At which biaxial strain in the (110) plane does the volume per atom of Au (fcc) come to 17.33 Å³? The tolerance is 0.01 Å³. Runs are done with r2SCAN+D3(BJ) in VASP. Calculations can be done for -2.4, -1.2, 0, +1.2 and +2.4 % and for no other settings.

Starting point: 0 %. Result: 17.26 Å³. Current value: too low. Since stretching a crystal usually gives it more volume, the search moves toward +1.2 %. The run at +1.2 % gives 17.33 Å³. The target was 17.33 Å³. This result is within the tolerance. No further runs are needed.